The question is which biaxial strain in the (001) plane gives VWO5 (Pmn2_1) a density of 5.75 g/cm³, to within 0.02 g/cm³, and it is answered by PBEsol calculations in VASP. Calculations are available only at -2.4, -1.2, 0, +1.2 and +2.4 %, so the answer has to be chosen from among these settings.

Starting at -1.2 %, the result is 5.99 g/cm³. As the value we have is too high, we use the fact that stretching a crystal usually lowers its density to decide where to go next. This points to +1.2 %, for which the calculation gives 5.86 g/cm³. Drawing a straight line through the last two results, we expect the target near +3.2 %. We therefore run at +2.4 %, the closest available setting, and obtain 5.76 g/cm³. That is close enough to the target, and the search is complete after three runs.